# A step-by-step screen of crystals of space group Cmmm that contain tungsten for a wanted mean nearest-neighbour distance

Here we search among 8 crystals of space group Cmmm that contain tungsten for a crystal with a mean nearest-neighbour distance of 2.716 Å, give or take 0.030 Å. Each candidate is calculated separately with SevenNet-l3i5 in SevenNet.

For each candidate the mean atomic mass is known in advance, as the following table shows.

| candidate | mean atomic mass (u) |
|---|---|
| TaV2W3 | 139.1 |
| WMo2O9 | 43.3 |
| W2SO9 | 45.3 |
| Hf2VWO8 | 60.0 |
| ReW | 185.0 |
| AlWSe2S2 | 72.1 |
| TiW | 115.9 |
| FeWMoB2 | 71.5 |

We can let earlier results guide the search. Among crystals of space group Cmmm that contain tungsten, those with a higher mean atomic mass have mostly also shown a larger mean nearest-neighbour distance. To get started, we calculate AlWSe2S2 and obtain 2.405 Å. The result is too low. Following our rule, we turn to TiW, which has a higher mean atomic mass of 115.9 u, and obtain 2.735 Å. That is close enough to 2.716 Å, which makes this crystal the one we wanted. We needed two runs to find it.